At which biaxial strain in the (010) plane does Zr2HfTaGe4 (Pmmm) have a mean nearest-neighbour distance of 2.7164 Å, to within 0.0030 Å? Calculations with PET-OMAD-S in UPET are used to answer this. For now, the runs are limited to the settings -1, -0.5, 0, +0.5 and +1 %.

At 0 %, the first result is 2.6926 Å. At present the value is too low. Physics tells us that stretching a crystal usually moves its atoms apart, so +1 % comes next. Its result is 2.7185 Å. With this result inside the tolerance, no further runs are needed.